Searching crystals of 5 elements for a target minimum direct gap

Which of 16 crystals of 5 elements has a minimum direct gap of 4.211 eV, within 0.100 eV? We calculate the minimum direct gap for one candidate at a time, with LDA in VASP 6.6.1. Earlier calculations supply one number per candidate: its mean nearest-neighbour distance. The table gives these numbers.

<table>
<tr><th>candidate</th><th>mean nearest-neighbour distance (Å)</th></tr>
<tr><td>KSrZrNbO6 (F-43m)</td><td>2.1696</td></tr>
<tr><td>ZrTiCd2S2O4 (I4mm)</td><td>2.1128</td></tr>
<tr><td>CsRbIn2BrCl5 (Imm2)</td><td>2.7626</td></tr>
<tr><td>MgZnCdHg3Te6 (P1)</td><td>2.7025</td></tr>
<tr><td>KNaTaNbO6 (R3)</td><td>2.0657</td></tr>
<tr><td>Ba2LiLaTi4O12 (I4/mmm)</td><td>2.0862</td></tr>
<tr><td>BaSrZrHfO6 (Pmmm)</td><td>2.2196</td></tr>
<tr><td>BaNaZrTaO6 (F-43m)</td><td>2.1664</td></tr>
<tr><td>Cs2Cd2Sb2SeS5 (Cm)</td><td>2.6738</td></tr>
<tr><td>K2Li8TaNbO10 (P1)</td><td>1.9555</td></tr>
<tr><td>BaSrZrTiO6 (Pmm2)</td><td>2.0951</td></tr>
<tr><td>Cs2Zn2Sb2SeS5 (Cm)</td><td>2.5535</td></tr>
<tr><td>BaSrTiSnO6 (Pmm2)</td><td>2.0996</td></tr>
<tr><td>Ba6Na2BiAsO12 (R-3)</td><td>2.1925</td></tr>
<tr><td>ZrHfSiGeO8 (I-4m2)</td><td>1.7514</td></tr>
<tr><td>KPbIBrCl (Pmmm)</td><td>3.0930</td></tr>
</table>

A rule of thumb guides the next pick. In earlier results for crystals of 5 elements, those with a larger mean nearest-neighbour distance mostly have a smaller minimum direct gap.

The first candidate is KPbIBrCl. Its minimum direct gap comes out at 0.928 eV. That falls short. Next is KSrZrNbO6, whose mean nearest-neighbour distance is smaller at 2.1696 Å. The calculation yields 2.257 eV. That is too low. So the next crystal should have a smaller mean nearest-neighbour distance. We pick ZrHfSiGeO8, with 1.7514 Å. It gives 4.974 eV. Fitting a straight line to the last two results gives a mean nearest-neighbour distance of about 1.8688 Å. So K2Li8TaNbO10 is next, at 1.9555 Å. Its result is 4.162 eV. So the search has found its crystal. It took four runs.